What we set out to find was the pressure that brought the density of SrNbSeO2 (P4/mmm) to 6.210 g/cm³ within 0.030 g/cm³, using LDA calculations in Quantum ESPRESSO. Only the settings 0, 5, 10 and 15 GPa are admissible for the calculations.

At 5 GPa, the starting point, the calculation gave 6.019 g/cm³. Since pressure raises the density, and our value was too low, we went to 15 GPa next. It came out at 6.380 g/cm³. Going by a straight line through the two latest results, the target sat at roughly 10.3 GPa. The closest setting on offer was 10 GPa, which came out at 6.208 g/cm³. That fell inside the tolerance, and we were done after three runs.

For reference, this is every run we made, listed in the order we made them.

| pressure (GPa) | density (g/cm³) |
|---|---|
| 5 | 6.019 |
| 15 | 6.380 |
| 10 | 6.208 |